Searching among crystals that contain bismuth for a chosen longitudinal speed of sound

The question here is which of 10 crystals that contain bismuth has a longitudinal speed of sound of 3.51 km/s, to within 0.10 km/s. I calculated the longitudinal speed of sound of the candidates one after another with MACE-MPA-0, using MACE. For all candidates the mean atomic mass is available beforehand. I list it in the following table.

\begin{tabular}{lr}
\hline
candidate & mean atomic mass (u) \\
\hline
GaCu2BiO4 (P-3m1) & 59 \\
Na2BiSbO4 (C2) & 55 \\
NiBi2 (P31m) & 159 \\
Y4Bi3Sb (Pm-3m) & 138 \\
LiHf2BiO6 (Fm-3m) & 67 \\
In2CdGeBi4 (I-42m) & 156 \\
Mg4PbBi2P2 (P4/mmm) & 87 \\
Sc3BiO6 (R-3) & 44 \\
Li2VBiO6 (R3) & 37 \\
Al3BiO6 (R3) & 39 \\
\hline
\end{tabular}

Earlier results for crystals that contain bismuth show that those with a higher mean atomic mass mostly have a lower longitudinal speed of sound. I used this trend to guide the choice of candidates.

I began with In2CdGeBi4 and found a longitudinal speed of sound of 2.47 km/s. The result lies below the target, which calls for a lower mean atomic mass. I took Mg4PbBi2P2, at 87 u, and its calculation gave 3.43 km/s. The crystal thus meets the criterion, and the search was complete after two runs.